## Control of mean nearest-neighbour distance in TaMoTe4 (single layer) by share of Te replaced by Se

We seek the share of Te replaced by Se for which the calculated mean nearest-neighbour distance of TaMoTe4 (single layer) equals 2.67 Å within 0.01 Å. All runs use WC in SIESTA. The setting can take only the values 0, 25, 50, 75 and 100 %, and each run uses one of these.

Starting at 75 %, the calculation gives 2.60 Å. This is too low. One run does not show which direction to take, so a second run is made at 50 %, giving 2.63 Å. From a linear estimate based on the last two runs, the target should be reached at roughly 17 %. The nearest available setting is 25 %, so the next run is made there. It gives 2.67 Å. The result lies within the tolerance of the target value, and the search stops after three runs.